### Looking for the pressure that gives ZnSnO2 (P4mm) the wanted effective electron mass

Looking for the pressure that puts the effective electron mass of ZnSnO2 (P4mm) at 0.46 mₑ to within 0.01 mₑ, using r2SCAN+rVV10 calculations in the unnamed plane-wave code. The available settings are limited to 0, 1.5, 3, 4.5 and 6 GPa, and the answer must be sought among these.

The first run, at 0 GPa, gives 0.50 mₑ. Since the first run already used an extreme setting and its value was too high, the search can only move one way. 3 GPa is next and gives 0.43 mₑ. Going by a linear estimate, about 1.7 GPa. The nearest setting is 1.5 GPa, giving 0.46 mₑ. Close enough to 0.46 mₑ, so we're done.